Runs with MACE-MPA-0 in MACE 0.3.16 were used to locate the biaxial strain in the (010) plane at which the mean nearest-neighbour distance of AlGaIn2N4 (Pm) equals 2.017 Å to within 0.001 Å. Only 0, +1, +2 and +3 % are available as settings for the runs.

A first calculation at 0 % returns 1.987 Å. So far the value is too low. The next setting follows from the fact that stretching a crystal usually moves its atoms apart, which points to +2 %. Its result is 2.006 Å. A linear estimate from the last two points puts the target near +3.2 %. The closest setting that can be run is +3 %, and it gives 2.017 Å. This is close enough to 2.017 Å, and the search ends after three runs.

The table below lists every run from the steps above in chronological order.

```
strain (%)	mean nearest-neighbour distance (Å)
0	1.987
2	2.006
3	2.017
```